One at a time, 11 films with (11-20) faces are calculated with PBE+D3(BJ) in VASP until one has an electron affinity of 1.735 eV, within 0.100 eV. Before these calculations, all structures had been relaxed with PBE.

For each candidate, the band gap is known from earlier calculations:

```
candidate       crystal structure                    film  band gap (eV)
AlBAs2(11-20)                 R3m                   9.3 Å            0.4
Al4AsP3(11-20)                R3m                   3.9 Å            2.2
ZnHgSeS(11-20)               P3m1                   4.1 Å            2.0
AlInSbP(11-20)               P3m1                   8.5 Å            0.9
Al4SiC2(11-20)                  –  7 Å, Si at the surface            0.3
GaInSb2(11-20)                R3m                  11.4 Å            0.5
BaCaF4(11-20)                R-3m                   8.4 Å            5.5
InBP2(11-20)                 P3m1                   7.3 Å            0.6
CaHCl(11-20)             P6_3/mmc                   5.8 Å            2.9
In2AsP(11-20)                P3m1                  10.7 Å            1.0
AlGaPN(11-20)                 R3m                   8.7 Å            0.3
```

For films with (11-20) faces, earlier results link a larger band gap to lower values of electron affinity in most cases, which guides the choice of candidate.

The search starts with InBP2(11-20): 4.237 eV. This is above the target. A candidate with a larger band gap should help, and CaHCl(11-20) has one, at 2.9 eV. Its result is 1.696 eV. This is the crystal that was looked for, and the search ends.